### Finding the biaxial strain in the (0001) plane that gives ZrHf3Nb2N6 (P3m1) a target density

We looked for the biaxial strain in the (0001) plane that brings the density of ZrHf3Nb2N6 (P3m1) to 10.800 g/cm³ (tolerance 0.020 g/cm³), calculating with r2SCAN in VASP 6.6.1. We can carry out calculations at -1.2, 0, +1.2 and +2.4 %, and at no other settings.

The run at 0 % comes out at 10.936 g/cm³.

Because stretching a crystal usually lowers its density, a result that is too high calls for a move towards +2.4 %. That run gives 10.677 g/cm³.

The last two points, joined by a straight line, meet the target at about +1.3 %. We used +1.2 %, the nearest setting, which gives 10.796 g/cm³.

Close enough to 10.800 g/cm³, so the search is complete.